### The strain along [111] under uniaxial stress at which Lu3ScSb4 (Pm-3m) attains a given density

The task is to find the strain along [111] under uniaxial stress that brings the density of Lu3ScSb4 (Pm-3m) to 8.29 g/cm³, within 0.01 g/cm³, with PBEsol calculations in VASP 6.6.1. Runs could be performed at -3, -1.5, 0, +1.5 and +3 % and at no other settings.

At -1.5 %, the first run yields 8.33 g/cm³.

Since stretching a crystal usually lowers its density and the present value is too high, 0 % is the natural next setting. It yields 8.31 g/cm³.

By a linear estimate from the last two runs, the target lies at about +1.5 %. The nearest setting, +1.5 %, yields 8.29 g/cm³.

This is close enough to the target, and three runs suffice.

Each run described above appears in the table below, in the order carried out.

| strain (%) | density (g/cm³) |
|---|---|
| -1.5 | 8.33 |
| 0 | 8.31 |
| 1.5 | 8.29 |